At which strain along [001] under uniaxial stress does TaW3Si8 (I4/mmm) have a volume per atom of 13.84 Å³, within 0.01 Å³? The calculations below, done with MACE-MPA-0 in MACE, answer this. Settings other than 0, +1, +2 and +3 % cannot be run.

The first setting is 0 %. The result is 13.67 Å³. The value so far is too low. Since stretching a crystal usually gives it more volume, the next run was +1 %, which gave 13.75 Å³. A straight line through the last two runs reaches the target at about +2.1 %. The nearest available setting is +2 %, which gives 13.83 Å³. That is within the tolerance of the target, so the search ends here.